Tuning the formation energy of In2O3 (Pbcn) by share of In replaced by Al

At which share of In replaced by Al does In2O3 (Pbcn) reach a formation energy of -2.781 eV/atom, within 0.070 eV/atom? We answer this with MACE-MPA-0+D3(BJ) calculations in MACE 0.3.16. Runs can only be done at 0, 12.5, 62.5, 75 and 100 %.

Starting at 12.5 %, the calculation yields -1.933 eV/atom. This lies above the target. A second run at 75 % sets the direction and gives -2.798 eV/atom. That is close enough to the target of -2.781 eV/atom, and the search stops here.